Al2In2P3N (Pmm2): which strain along [010] under uniaxial stress gives a mean nearest-neighbour distance of 2.224 Å, to within 0.001 Å? Calculations with r2SCAN+SOC in the unnamed plane-wave code should answer this. Possible settings for the runs: -3, -1.5, 0, +1.5 and +3 % only.

First run at 0 %: 2.210 Å.

As the value is too low and stretching a crystal usually moves its atoms apart, the search moves to +3 %. This gives 2.224 Å. That meets the target of 2.224 Å within tolerance. No further runs needed.